## Screening crystals of space group P3m1 for a target shear modulus

The aim is to find, among 9 crystals of space group P3m1, one with a shear modulus of 72.8 GPa, within 1.0 GPa. We calculate the shear modulus for one candidate at a time with MACE-MPA-0 in MACE.

Here is the mean nearest-neighbour distance for each candidate, taken from earlier calculations.

| candidate | mean nearest-neighbour distance (Å) |
|---|---|
| Ti4W3MoC4N4 | 2.162 |
| AlGa3Sb3As | 2.609 |
| Ge5Sn7 | 2.656 |
| ScCuTe2 | 2.666 |
| LiAlS2 | 2.246 |
| AlInBAs3 | 2.337 |
| BaCd2SbP | 2.891 |
| CuAgSnBi | 2.745 |
| NbCo2Cu | 2.538 |

For crystals of space group P3m1, earlier results point to a rule: a larger mean nearest-neighbour distance usually means a lower shear modulus. That guides the choice of candidates.

The first candidate is LiAlS2, with a shear modulus of 18.4 GPa. Since that is too low, we pick Ti4W3MoC4N4, whose mean nearest-neighbour distance is smaller at 2.162 Å. Its result is 72.9 GPa. So this is the crystal we were looking for.